Runs with CHGNet 0.3.0 in the chgnet package are used to find the biaxial strain in the (010) plane at which NaMnPO4 (Pnma) reaches a strain normal to the plane of -1.7 %. A deviation of up to 0.3 % is accepted. Calculations can be done for -3, -1.5, +1.5 and +3 % and for no other setting.

A run at -3 % comes first. It gives 3.6 %. The current value is too high. The next setting follows from physics, because a crystal that is stretched in a plane usually gets thinner across it. We choose +1.5 %. It yields -1.6 %. This falls within the tolerance of the target value, -1.7 %. The search ends after two runs.